The question is which biaxial strain in the (001) plane brings the in-plane stress of TiFe2Sn (Heusler) to -4.0 GPa, within 0.4 GPa. Calculations with PBEsol in GPAW 26.7.0 answer it. Runs are possible only at -1, -0.5, +0.5 and +1 %.

At -0.5 %, the first result is -2.0 GPa.

So far the result is too high. Since more stretching needs more tensile stress, the next setting is -1 %. It gave -4.0 GPa.

The value falls inside the tolerance. The search took two runs in all.